Our task is to find, among 13 crystals of four elements, a crystal with a longitudinal speed of sound of 7.4 km/s, within 0.1 km/s. Each candidate is calculated in turn with SevenNet-0, using SevenNet 0.13.0.

Before starting, we list the mean nearest-neighbour distance of each candidate, which is known from earlier calculations.

| candidate | structure | mean nearest-neighbour distance (Å) |
|---|---|---|
| Co2Cu4PtRu | P4mm | 2.5243 |
| TiV2CN2 | P-6m2 | 2.1119 |
| Fe2CoNi3Pd2 | C2/m | 2.5395 |
| CaSnSO2 | P4/mmm | 2.3007 |
| FeCo2MoP2 | P-62m | 2.2431 |
| NaLaSn2O6 | Imm2 | 2.1427 |
| HfSiSn2O8 | P2 | 1.9183 |
| Mn3Al6NiCu2 | P2/m | 2.5505 |
| AlIn2Cu3O6 | C2/m | 1.9177 |
| Na4Ta3SbO12 | P-1 | 2.0802 |
| Al4Ni2PtRu | R-3m | 2.5332 |
| Rb4Ni3Pd3S8 | C2 | 2.5201 |
| SiSbAsO7 | P6_3 | 1.7616 |

Our choice is guided by earlier results for crystals of four elements, in which a larger mean nearest-neighbour distance mostly went along with a lower longitudinal speed of sound.

Our first choice is TiV2CN2, for which we obtain 7.6 km/s. This is too high, so a crystal with a larger mean nearest-neighbour distance is chosen next: FeCo2MoP2, with a mean nearest-neighbour distance of 2.2431 Å. It gives 5.5 km/s. A linear estimate from the last two results places the target near a mean nearest-neighbour distance of 2.1244 Å. Among those left, NaLaSn2O6 comes closest with 2.1427 Å, and the calculation gives 5.8 km/s. At this point the search can go no further. The rule we have followed, together with what the calculations have shown, puts the mean nearest-neighbour distance of the wanted crystal somewhere between 2.1119 Å and 2.1427 Å, yet none of the remaining candidates lies there. Of everything computed in the three runs, the value for TiV2CN2 came closest, at 7.6 km/s.